## Finding a wanted band gap among crystals that contain magnesium

We search 10 crystals that contain magnesium for a band gap of 1.311 eV within 0.100 eV, computing one candidate at a time with HSE03 in the unnamed code. A separate LDA relaxation fixed the crystal structures before this step. The table below lists the mean atomic mass of every candidate, which is already known.

```
candidate      structure  mean atomic mass (u)
MgSnN2               R3m                 42.76
MgCd2Hg2Te3S2         Cm                109.72
MgVPO6                Cm                 22.47
MgV2O6              C2/m                 24.69
Mg4SiGe           P4/mmm                 32.99
Mg8SiGe2Sn        I4/mmm                 40.54
MgGeN2               R3m                 31.24
Mg2CdHg2Te3S2         Cm                100.91
Mg3Hg2Te3S2           Cm                 92.10
MgSiN2               R3m                 20.10
```

We pick candidates with a simple rule that holds for crystals that contain magnesium: a higher mean atomic mass usually comes with a smaller band gap. The first candidate is MgVPO6, and its band gap comes out as 3.590 eV. Too high, so you choose Mg3Hg2Te3S2, whose mean atomic mass is higher at 92.10 u. The calculation gives 1.349 eV. That matches the target of 1.311 eV, and the search ends after two runs.